Calculations with PET-OMAD-S in UPET locate the share of Be replaced by Al that brings the lattice parameter a of BeRh (CsCl type) to 2.91 Å, within 0.01 Å. Results are available solely for 0, 33.3, 66.7 and 100 %.

A first calculation at 100 % yields 2.97 Å. The next run uses 66.7 % and gives 2.91 Å. It lies on the only remaining side, because the first run, at an extreme setting, was too high. The target of 2.91 Å is thus met within the tolerance.